## Choosing the biaxial strain in the (0001) plane for a set maximum zone-centre phonon frequency without LO shift in CuAgCl2 (P3m1)

At which biaxial strain in the (0001) plane does the maximum zone-centre phonon frequency without LO shift of CuAgCl2 (P3m1) reach 237.0 cm⁻¹, within 0.7 cm⁻¹? Calculations with AM05 in SIESTA 5.4.2 answer this. Results can be obtained at 0, +1.2, +2.4 and +3.6 % only.

The first run is at 0 % and gives 247.9 cm⁻¹. At the extreme setting of the first run, the value is too high. This leaves settings on one side only. The search moves to +1.2 %. It gives 242.2 cm⁻¹. A linear estimate from the last two runs puts the target at about +2.3 %. The closest setting on offer is +2.4 %. It gives 236.9 cm⁻¹. This meets the target of 237.0 cm⁻¹. The search took three runs.